We search among 11 crystals of three elements for one with an effective hole mass of 2.2 mₑ. A difference of 0.1 mₑ is allowed. Each candidate is calculated in turn with PBEsol in VASP.

The table shows the minimum direct gap for each candidate. These values come from earlier calculations.

```
candidate  structure  minimum direct gap (eV)
Zr3HfO8           P2                    4.341
Rb2Pt3S4        Fmmm                    1.447
Zr3Si3N8        P31c                    2.197
ZrSnO4          Cmmm                    2.120
Cd2PbS3        P-3m1                    1.247
Mg3CdTe4          Cm                    1.760
Na2CdSe2        Ibam                    1.264
CsCd4P3       P4/mmm                    0.433
Cs3I2Br         Cmmm                    3.849
CaZnO2           R3m                    1.599
NaGaSe2        I-42d                    1.737
```

Earlier results hold a useful hint for crystals of three elements. Those with a larger minimum direct gap tend to have a larger effective hole mass. So the minimum direct gap guides the search.

The first candidate is CaZnO2. Its effective hole mass comes out as 1.4 mₑ.

This lies below the target. So we move to a larger minimum direct gap. Cs3I2Br has 3.849 eV and gives 0.9 mₑ.

The result for Cs3I2Br moved away from the target, against the rule of thumb. So the minimum direct gap is not all that counts. We continue the search. To raise the value, Zr3HfO8 was calculated next, its minimum direct gap being 4.341 eV and thus larger. The result was 2.2 mₑ.

The result is close enough to 2.2 mₑ, and the search stops here.